Search for the share of I replaced by Cl that sets the mean nearest-neighbour distance of InI (single layer)

This section searches for the share of I replaced by Cl that gives InI (single layer) a mean nearest-neighbour distance of 3.16 Å, with a tolerance of 0.03 Å. All runs use PBE, as implemented in CP2K. The available settings are limited to 0, 37.5, 50, 75 and 100 %.

We start at 75 %, which gives 2.93 Å.

This falls short of the target. A second run at 50 % is needed to find the direction, and it gives 3.03 Å.

A straight line through the two latest runs meets the target at roughly 17 %. The next run is therefore at 0 %, the nearest available setting, giving 3.25 Å.

A linear estimate from the last two runs places the target near 20 %. The closest setting that can be run is 37.5 %, and it gives 3.09 Å.

Between the adjacent settings 0 % and 37.5 % the result crosses 3.16 Å, but neither run is within the tolerance. Of the two, 37.5 % comes closest with 3.09 Å. Interpolating linearly, the target would be reached near 21 %.